We look for the strain along [010] under uniaxial stress that gives Sc3Ge2BiTe8 (Pm) a volume per atom of 30.497 Å³, to within 0.008 Å³, using r2SCAN+rVV10 in VASP. We can run the calculations only at 0, +0.5, +1 and +1.5 %.

We begin with 0 %, which yields 30.431 Å³. The current value is too low. Because stretching a crystal usually gives it more volume, the search continues with +1 % and gets 30.564 Å³.

From the last two runs a straight line gives roughly +0.50 %. We take +0.5 % as the nearest setting. Result: 30.492 Å³. That lies close enough to 30.497 Å³, and the search ends after three runs.